**Effect of strain along [010] under uniaxial stress on the mean nearest-neighbour distance of TiSi (Cmmm)**

At which strain along [010] under uniaxial stress does the mean nearest-neighbour distance of TiSi (Cmmm) reach 2.608 Å, within 0.001 Å? Calculations with PBEsol in SIESTA answer this. The data set covers -1, 0, +1 and +2 % and no other settings.

Run 1 is at +1 %. The result is 2.615 Å. Too high. A single run gives no direction, so we try 0 %. The result is 2.622 Å. A straight line through the last two runs reaches the target at about +2.0 %. The nearest available setting is +2 %. It gives 2.608 Å. That is within the tolerance. In total the search took three runs.

All runs from this search are listed below in the order they were made.

| strain (%) | mean nearest-neighbour distance (Å) |
|---|---|
| 1 | 2.615 |
| 0 | 2.622 |
| 2 | 2.608 |